Which of the crystals of three elements has the minimum direct gap we are after?

Here we search for a minimum direct gap of 0.90 eV, within 0.10 eV, among 11 crystals of three elements. Candidates are calculated one at a time with PBEsol in VASP. From earlier calculations we already know the volume per atom of every candidate. Here they are:

```
candidate  structure  volume per atom (Å³)
LiScO2      I4_1/amd                 10.04
Li2ZnO2        P-3m1                  8.65
Sc2Ge2Te5      P-3m1                 27.62
LiAgF2          R-3m                 11.72
Al3PN2        Cmc2_1                 13.00
Ag2MoO4       spinel                 13.95
Ga3Sb2As5       Imm2                 26.55
Si3SnC4         Amm2                 11.64
Ti2N2O        I4/mmm                 13.95
Na6S5O            P3                 21.42
Sr2PdO3         Immm                 14.81
```

For crystals of three elements, a larger volume per atom mostly goes with a smaller minimum direct gap, according to earlier results. This helps us decide which candidate to try.

The first candidate is LiAgF2, and its minimum direct gap comes out as 3.10 eV. We need a lower result, which points to a larger volume per atom. Ga3Sb2As5, with 26.55 Å³, gives 0.86 eV. This lies within the tolerance of the target, so we have found our crystal.